Pressure as a means of setting the density of Ga2O3 (R-3c)

Using UPET 0.3.1 at the PET-MAD-S 1.6 level, we search for the pressure at which the density of Ga2O3 (R-3c) equals 6.61 g/cm³ within 0.01 g/cm³. Runs could be performed exclusively at 0, 1.5, 3 and 6 GPa, and no intermediate settings were considered.

The search starts at 0 GPa and returns 6.44 g/cm³. The current value is too low. As pressure raises the density, the appropriate next setting is 1.5 GPa, for which the calculation returned 6.49 g/cm³.

From a linear estimate through the last two points, the target is expected near 5.1 GPa. We therefore run at 6 GPa, the closest available setting, and obtain 6.61 g/cm³. This falls within the tolerance, and the search is accordingly concluded.

The runs described above are listed below in the order in which they were carried out.

```
pressure (GPa)	density (g/cm³)
0	6.44
1.5	6.49
6	6.61
```